The task is to find an estimated Vickers hardness of 4.42 GPa, within 0.30 GPa, among 12 crystals of space group Imm2. Candidates are calculated one at a time using MACE-MPA-0 in MACE. Below is the formation energy of each candidate, as obtained in earlier calculations.

```json
[
  {"candidate": "Al4InAs2P3", "formation energy (eV/atom)": -0.495},
  {"candidate": "Al3AsP2", "formation energy (eV/atom)": -0.585},
  {"candidate": "B3PN2", "formation energy (eV/atom)": -0.440},
  {"candidate": "In3AsP2", "formation energy (eV/atom)": -0.240},
  {"candidate": "AlGa2Sb2As", "formation energy (eV/atom)": -0.225},
  {"candidate": "Al2In3P5", "formation energy (eV/atom)": -0.386},
  {"candidate": "GaIn4AsP4", "formation energy (eV/atom)": -0.257},
  {"candidate": "B3SbP2", "formation energy (eV/atom)": -0.025},
  {"candidate": "Ge5Sn3C2", "formation energy (eV/atom)": 0.461},
  {"candidate": "GaIn2B2Sb5", "formation energy (eV/atom)": 0.193},
  {"candidate": "Ga3AsP2", "formation energy (eV/atom)": -0.410},
  {"candidate": "Al3Ga2AsN4", "formation energy (eV/atom)": -0.783}
]
```

Earlier results for crystals of space group Imm2 show that those with a higher formation energy mostly have a lower estimated Vickers hardness. This guides the choice of candidates.

1. The calculation for AlGa2Sb2As, the first candidate, yields an estimated Vickers hardness of 4.08 GPa.
2. The value is short of the target, so we pick GaIn4AsP4, whose formation energy is lower at -0.257 eV/atom. The calculation gives 4.27 GPa.

The result is close enough to 4.42 GPa, and this crystal completes the search.